This section determines the pressure that brings the Grüneisen parameter of HfAlPd2 (Heusler) to 2.247, to within 0.030, using PBEsol as implemented in VASP 6.6.1. Calculations are available only at the settings 0, 4, 8 and 16 GPa.

The initial run is made at 0 GPa and gives 2.444. First run: extreme setting, value too high. Only the settings on one side remain, so 8 GPa comes next. Result: 2.132. A linear estimate from the last two results places the target near 5.1 GPa. The closest setting that can be used is 4 GPa, and it yields 2.260. Since this value is within the tolerance of the target value, no further runs are needed.